Calculations with PBEsol in VASP are used to find a suitable share of Br replaced by Cl for K2PdBr4 (P4/mmm). The target is an effective electron mass of 0.99 mₑ. The tolerance is 0.01 mₑ. Calculations are restricted to the settings 0, 25, 75 and 100 %.

The first run is at 25 %. It gives 0.77 mₑ. The target is higher than this result. A second point is needed to find the direction. At 75 %, the value is 0.89 mₑ. The change moved the value toward the target without reaching it. The next run continues in the same direction, at 100 %. It gives 0.99 mₑ. The result is close enough to the target. The search finishes after three runs.